Finding the biaxial strain in the (110) plane at which ZrMnInAu (P4mm) has a desired volume per atom

This study addressed the biaxial strain in the (110) plane required for a volume per atom of 19.938 Å³ in ZrMnInAu (P4mm), within 0.040 Å³. The volume per atom was calculated with PBE using VASP 6.6.1. Only the settings 0, +1, +2 and +3 % were available for the calculations.

We started at +2 % and obtained 19.706 Å³. The result was too low, so the next setting was taken on the side indicated by the relation that stretching a crystal usually gives it more volume. +3 % was then calculated, giving 19.958 Å³.

The result was accordingly accepted as matching the target of 19.938 Å³, and the search was stopped. Interpolation between the runs indicated that exactly 19.938 Å³ would be reached at about +2.92 %.